This part searches for a value of the shear strain between [010] and [100] that brings the band gap of Si7SnC8 (Pm) to 1.31 eV. Results within 0.01 eV count as a match. The method is WC, and the program is GPAW 26.7.0. Before these calculations, all structures were relaxed with PBEsol. The calculations can only be done at 0, +1.5, +3 and +4.5 %.

At 0 %, the first run gives 1.45 eV.

A value above the target at the end of the range leaves only one direction open. The run with +1.5 % comes next and gives 1.40 eV.

A linear estimate from the last two runs puts the target near +4.2 %. The closest setting I can use is +4.5 %. The result there is 1.19 eV.

I drew a straight line through the last two results. It meets the target at about +2.8 %. The nearest setting is +3 %, which gives 1.31 eV.

This is within the tolerance. The search is complete.

All runs are collected in the following table. They appear in the order in which they were done.

| strain (%) | band gap (eV) |
|---|---|
| 0 | 1.45 |
| 1.5 | 1.40 |
| 4.5 | 1.19 |
| 3 | 1.31 |